## Search across crystals of three elements for a given maximum zone-centre phonon frequency without LO shift

The aim is to find, among 14 crystals of three elements, one with a maximum zone-centre phonon frequency without LO shift of 133 cm⁻¹ within 20 cm⁻¹. Candidates are calculated one by one using PBEsol in the unnamed code. For reference, the table below lists the mean nearest-neighbour distance of every candidate, taken from earlier calculations.

```
candidate  structure  mean nearest-neighbour distance (Å)
Ga3In2Sb5      I-4m2                               2.6933
BeCd2Se3          Cc                               2.3606
NbMoSi         P-62m                               2.5483
ZrSnO4            Pc                               2.0337
Ti2VPt       Heusler                               2.6690
In4SbP3          R3m                               2.5743
TiAl2Rh        P-6m2                               2.6052
Ba3GaO         Pm-3m                               2.8954
Sc2GaN3         C2/c                               2.1720
Nb4CN         P2_1/m                               2.1586
CuAgCl2         P3m1                               2.3243
TiIrO4          Cmmm                               1.9680
PdPtCl4           Pc                               2.2902
HgSn5Se6        C2/m                               2.9431
```

In earlier results for crystals of three elements, crystals whose mean nearest-neighbour distance is larger mostly have a maximum zone-centre phonon frequency without LO shift that is lower. This trend steers the search.

First, Sc2GaN3 is calculated, giving 647 cm⁻¹. The result lies above the target. We therefore move to a larger mean nearest-neighbour distance and try Ba3GaO (2.8954 Å), which gives 164 cm⁻¹. A straight line through the last two results puts the target at a mean nearest-neighbour distance of about 2.9418 Å. Of the remaining candidates, HgSn5Se6 comes closest (2.9431 Å), and it gives 139 cm⁻¹. As this falls within the tolerance, the search ends with this crystal after three runs.